Density screening of crystals of four elements against a target value

Among 13 crystals of four elements, one is sought whose density equals 5.9 g/cm³ to within 0.3 g/cm³. Calculations with SevenNet-0 in SevenNet are made for a single candidate at a time. The candidates, with their previously known mean atomic masses, are these:

\begin{tabular}{lrr}
\hline
candidate & structure & mean atomic mass (u) \\
\hline
LiLaZn4Ge4 & P4mm & 69.79 \\
CsTiSeO & Pmm2 & 68.94 \\
ErNbInC & P6\_3mc & 96.75 \\
La2ScAlO6 & I4/m & 44.58 \\
AlCdAsS & R3m & 61.59 \\
BaHf2SnO6 & Pmm2 & 70.90 \\
Ba3RuSn2O9 & P-3m1 & 59.63 \\
NiPd2IrGe2 & P2\_1/m & 101.50 \\
Na2MnZnAs2 & P-4m2 & 52.69 \\
NbW3Si7Ge & Imm2 & 76.14 \\
Ag2Au2SeO & Amm2 & 117.44 \\
ScAl2RuO6 & R3 & 29.60 \\
HfNiPtSi2 & I-4m2 & 97.69 \\
\hline
\end{tabular}

The choice is guided by earlier results for crystals of four elements, in which a higher mean atomic mass usually accompanies a higher density.

Starting with CsTiSeO gives a density of 4.1 g/cm³.

This is too low, so a crystal with a higher mean atomic mass comes next: NbW3Si7Ge, whose mean atomic mass is 76.14 u. It gives 8.9 g/cm³.

Linear estimate from the last two results: mean atomic mass about 71.64 u. Closest remaining candidate: BaHf2SnO6, at 70.90 u. Result: 8.0 g/cm³.

This is too high, so a crystal with a lower mean atomic mass comes next: LiLaZn4Ge4, whose mean atomic mass is 69.79 u. It gives 5.9 g/cm³.

With this the search is complete after four runs: this is the crystal required.